### Finding a crystal with a chosen maximum zone-centre phonon frequency without LO shift among crystals that contain calcium

Goal: a maximum zone-centre phonon frequency without LO shift of 749.2 cm⁻¹, within 30.0 cm⁻¹, among 15 crystals that contain calcium. Method: PBEsol in VASP, applied to one candidate after another.

The following table lists the bulk modulus of the candidates. All values come from earlier calculations.

| candidate | structure | bulk modulus (GPa) |
|---|---|---|
| CaAlSbO | P6_3mc | 56.63 |
| Ca2BiI | P3m1 | 25.87 |
| CaPt5 | P6/mmm | 193.25 |
| Ca3SeS2 | P-3m1 | 58.20 |
| CaY2Se4 | spinel | 51.56 |
| SrCa3O4 | R-3m | 111.37 |
| BaCa2S3 | P-3m1 | 54.81 |
| CaRu2As2 | I4/mmm | 114.98 |
| CsCaBr3 | cubic perovskite | 22.32 |
| BaCaZr2O6 | Fm-3m | 164.83 |
| BaCaTi2O6 | Fm-3m | 184.04 |
| CaTe | P6_3/mmc | 30.90 |
| Na3CaBiSe4 | P-43m | 33.12 |
| BaCaTi2O6 | P4/mmm | 182.45 |
| CaZnC2O6 | R-3 | 102.74 |

For crystals that contain calcium, bulk modulus and maximum zone-centre phonon frequency without LO shift tend to rise together. A higher bulk modulus mostly means a higher maximum zone-centre phonon frequency without LO shift. This trend steers the search. We calculate BaCaTi2O6 (Fm-3m) first. Its maximum zone-centre phonon frequency without LO shift is 803.5 cm⁻¹. We are above the target. We pick a crystal with a lower bulk modulus. That is BaCaTi2O6 (P4/mmm), with 182.45 GPa, and it gives 771.8 cm⁻¹. That crystal meets the target of 749.2 cm⁻¹. The search ends after two runs.